Calculations with PBEsol in GPAW, done one candidate at a time, were used to find which of 13 crystals that contain germanium has a density of 8.95 g/cm³, within 0.20 g/cm³.

Known beforehand for each candidate is its mean atomic mass:

```
candidate            mean atomic mass (u)
Mg2Ge3Sn3O8 (Pm)                    46.91
NiPtSiGe (Pmc2_1)                   88.62
Fe6RuGe (P4/mmm)                    63.60
GePb (NiAs type)                   139.91
Si3GeSn2N8 (Pm)                     36.17
Si4Ge11Sn (Pm)                      64.37
GeSiC2 (P-4m2)                      31.18
CsTlGe2Cl6 (P4/mmm)                 69.53
TaSi5Ge6 (C2)                       63.10
HfTiSi2Ge2 (F222)                   71.30
GeSn2C (Pmm2)                       80.52
AlPd2Ge (C222)                      78.11
HfGeSn2P4 (Cm)                      76.55
```

Among crystals that contain germanium, a higher mean atomic mass has mostly gone with a higher density in earlier results, so the search uses that.

The calculated density of TaSi5Ge6, the first candidate, is 4.72 g/cm³.

Too low, so next a crystal with a higher mean atomic mass: GePb (139.91 u), which gives 9.13 g/cm³.

GePb is on target at 9.13 g/cm³. That took two runs.